Which of 8 films that contain gallium has a band gap of 2.5 eV, within 0.1 eV? I calculate the band gap with r2SCAN+D3(BJ) in the unnamed code, one candidate at a time. Earlier calculations provide the mean nearest-neighbour distance for all candidates, as follows.

| candidate | crystal structure | film | mean nearest-neighbour distance (Å) |
|---|---|---|---|
| InGaZnO4(11-20) | R3m | 8.2 Å | 1.94 |
| GaInP2(11-20) | P3m1 | 4.0 Å | 2.34 |
| GaHgSbTe(11-20) | R3m | 8.9 Å | 2.66 |
| Ga2O3(100) | Pbcn | 7.4 Å | 1.89 |
| GaAlN2(100) | P-4m2 | 11.0 Å | 1.87 |
| YGaIn2N4(010) | Cm | 3.6 Å | 1.95 |
| AlGa4P5(100) | Imm2 | 7.8 Å | 2.33 |
| GaAlP2(110) | I-42d | 9.6 Å | 2.33 |

Earlier results for films that contain gallium show that those with a larger mean nearest-neighbour distance mostly have a smaller value of band gap. I use this to choose the next candidate.

The search begins with GaInP2(11-20). Its band gap is 2.2 eV.

The result is below the target. Next is GaAlP2(110), with a smaller mean nearest-neighbour distance of 2.33 Å, which gives 1.3 eV.

With GaAlP2(110) the result went the wrong way, which shows that the mean nearest-neighbour distance is not the only factor. I carry on. Since the result is too low, we move to GaAlN2(100), whose mean nearest-neighbour distance of 1.87 Å is smaller. Its result is 2.5 eV.

With this crystal the search is complete after three runs.